At which pressure does Ba3ZrTi2O9 (Pmm2) have a lattice parameter a of 4.0374 Å? Tolerance 0.0020 Å. Runs use r2SCAN in VASP. The available settings are 0, 1.5, 3 and 6 GPa. Nothing in between can be run.

Run 1, at 0 GPa, gives 4.0775 Å. 1.5 GPa is next, because pressure usually shortens the lattice parameters and the value so far is too high. It gives 4.0665 Å. By a straight line through the last two points, the target lies at about 5.5 GPa. The run at 6 GPa, the closest setting available, gives 4.0362 Å. That is within the tolerance. We stop here.